Calculations with PBEsol in VASP were used to determine at which pressure the lattice parameter a of GaAlN2 (P4/mmm) comes to 2.862 Å, within 0.003 Å. Runs are available at 0, 5, 10 and 20 GPa and at no other settings, which means the setting in question can only be one of these.

At 0 GPa, the first value obtained is 2.927 Å. It is known that pressure usually shortens the lattice parameters. With the current value too high, this pointed the search toward 10 GPa, and the run there gave 2.891 Å. A straight line through the last two runs reaches the target at about 18.1 GPa, so the nearest available setting, 20 GPa, is taken next and gives 2.860 Å. This lies within the tolerance, so the search ends here after three runs.